## Search over pressure for a given maximum zone-centre phonon frequency without LO shift of CdSiN2 (R3m)

For CdSiN2 (R3m), the maximum zone-centre phonon frequency without LO shift depends on the pressure. Runs with MACE-MPA-0 in MACE find the pressure that gives 1004.3 cm⁻¹, within 4.0 cm⁻¹. The available settings are 0, 4, 8 and 16 GPa. No other setting can be run.

Start at 0 GPa. The run gives 979.0 cm⁻¹. The value from the first run is too low. That run used an extreme setting, so only one direction is left. We take 8 GPa next. The result is 1027.8 cm⁻¹. The last two runs define a straight line. It meets the target near 4.1 GPa. The closest setting is 4 GPa, which gives 1004.4 cm⁻¹. The target 1004.3 cm⁻¹ is met within the tolerance. The search ends here.